Among 12 crystals that contain magnesium, a crystal with a volume per atom of 19.05 Å³ is sought, with a tolerance of 0.50 Å³. Each candidate is calculated in turn, using PBEsol in VASP.

The mean atomic mass of each candidate is already known and listed below.

```
candidate     structure  mean atomic mass (u)
Mg3SiO             Imma                    23
Mg2SnPBr3        P4/mmm                    63
MgCuNF             P3m1                    30
MgZn2BeS4           R3m                    37
SrMg2N2            P4mm                    33
CaMgCdSb2          P3m1                    84
Mg5Zn3TeSeS6         Cm                    45
Na2MgSn        P6_3/mmc                    47
MgAlSi           P4/nmm                    26
Mg2Zn3HgTe6        P3m1                   101
LiMgAgSn          F-43m                    64
MgZn3SeS3           R3m                    49
```

For crystals that contain magnesium, earlier results link mean atomic mass and volume per atom. Those with a higher mean atomic mass mostly have a larger volume per atom. This relation guides the choice. The first candidate is MgZn3SeS3. Its volume per atom comes out as 20.82 Å³. The result is above the target. The next candidate, Mg5Zn3TeSeS6, has a lower mean atomic mass of 45 u and gives 22.76 Å³. The rule of thumb fails for Mg5Zn3TeSeS6, whose result moved away from the target. The mean atomic mass does not determine everything. Since the result is too high, MgAlSi is chosen next for its lower mean atomic mass of 26 u. It yields 17.83 Å³. A straight line through the last two results puts the target at a mean atomic mass of about 31 u. Of the crystals left, MgCuNF comes nearest (30 u) and gives 13.31 Å³. The result for MgCuNF runs against the expected trend. Thus the mean atomic mass is not the only factor. Since the result is too low, MgZn2BeS4 is chosen next for its higher mean atomic mass of 37 u. It yields 18.73 Å³. This crystal is therefore the one that was sought.